Target band gap of LaYO3 (P3m1) and the corresponding biaxial strain in the (0001) plane

The question is at which biaxial strain in the (0001) plane the band gap of LaYO3 (P3m1) comes to 3.92 eV, within 0.01 eV. It was answered by calculations with PBE using Quantum ESPRESSO. Calculations can be performed only at the following settings: -1.2, 0, +1.2 and +2.4 %.

The first run, at 0 %, gave 4.05 eV. The result exceeds the target. Since one run cannot indicate the direction, a further run was made at +2.4 %, which yielded 3.91 eV. The target of 3.92 eV was thus met within the tolerance, and no further runs were made.